# Searching among point defects in crystals that contain oxygen for a wanted change in volume per atom

Using PBEsol in GPAW, we calculate the change in volume per atom of 14 point defects in crystals that contain oxygen one by one until a value of 0.988 %, within 0.100 %, turns up. We start from the distance to the site's neighbours of each candidate, known from earlier calculations:

```
candidate  crystal structure                                          defect  mean distance to neighbours (Å)
TeSO6                    R-3                       V-doped, cell of 32 atoms                             1.89
CdCO3                   R-3c                                         12.5% B                             1.37
ZrHfO4                P2_1/m                      In-doped, cell of 24 atoms                             2.22
Si2GeSnO8               Immm                                          25% Al                             1.90
ZrTiPb2O6               P4mm                                         16.7% N                             2.23
ScAlIn2O6                 R3                      Pb-doped, cell of 40 atoms                             2.30
SnO2                P4_2/mnm                      Ge-doped, cell of 24 atoms                             1.94
K2NbBiO6               Fm-3m                      Zr-doped, cell of 40 atoms                             2.10
W3MoO12                 Pmm2                       V-doped, cell of 32 atoms                             1.82
Ba2NbFeO6              Fm-3m                      Ta-doped, cell of 40 atoms                             2.00
HfSnO4                  Cmmm                       F-doped, cell of 24 atoms                             2.25
SiGe3O8                 Cmmm                      Sb-doped, cell of 24 atoms                             2.03
Ta2O5                   Cmmm  20% N, +0.8% biaxial strain in the (001) plane                             1.92
LuYTa2O8                  C2                                         12.5% F                             2.11
```

The choice is guided by earlier results for point defects in crystals that contain oxygen, where a larger distance to the site's neighbours mostly went along with a larger change in volume per atom.

1. First up is Ta2O5 with 20% N, which gives 0.719 %.
2. Because the result is too low, Ge-doped SnO2 is calculated next. Its distance to the site's neighbours of 1.94 Å is larger, and it yields −2.765 %.
3. Contrary to the rule of thumb, Ge-doped SnO2 takes us further from the target. The distance to the site's neighbours is clearly not the only factor, and we continue. Because the result is too low, Pb-doped ScAlIn2O6 is calculated next. Its distance to the site's neighbours of 2.30 Å is larger, and it yields 1.725 %.
4. Following a straight line through the last two points, we look for a distance to the site's neighbours near 2.24 Å. That leads to F-doped HfSnO4 (2.25 Å), with a result of 2.099 %.
5. With F-doped HfSnO4, the value moved the wrong way despite the guide, which shows that the distance to the site's neighbours does not decide everything. We carry on. Since the value is too high, we try LuYTa2O8 with 12.5% F, which has a smaller distance to the site's neighbours of 2.11 Å. Result: 0.956 %.

The value is within the tolerance, so the search ends with this crystal after five runs.